We have 14 crystals of space group R32 and want one with a formation energy of -2.0360 eV/atom, within 0.1000 eV/atom. The formation energy is calculated for one candidate at a time, with PBE using VASP.

The following table shows the mean nearest-neighbour distance of the candidates, as found in earlier calculations.

```
candidate    mean nearest-neighbour distance (Å)
Ba2Au3Sb3O8                               2.2678
LaSc2AlO6                                 1.9680
BaSc2NbO6                                 2.0296
Sr2Au3Sb3O8                               2.2583
Au5Sb                                     2.9106
MgGeO3                                    1.9530
Ti2NbPbO6                                 2.0063
LaAl2BO6                                  1.7151
SiPbO3                                    1.9648
YScO3                                     2.1640
PbTiO3                                    2.0661
Ba3Al3SiGe2                               2.8671
SnO2                                      1.9616
Ca2Au3Sb3O8                               2.2327
```

In earlier results for crystals of space group R32, the mean nearest-neighbour distance and the formation energy have mostly risen together, so that a larger mean nearest-neighbour distance usually means a higher formation energy. We follow this pattern when choosing the next candidate.

The search starts with Au5Sb, which gives 0.0300 eV/atom. This is too high, so a crystal with a smaller mean nearest-neighbour distance comes next: Ca2Au3Sb3O8, with 2.2327 Å. It gives -1.0308 eV/atom. Too high. MgGeO3, with a smaller mean nearest-neighbour distance of 1.9530 Å, comes next. It yields -2.0786 eV/atom. This crystal therefore meets the target, and the search stops after three runs.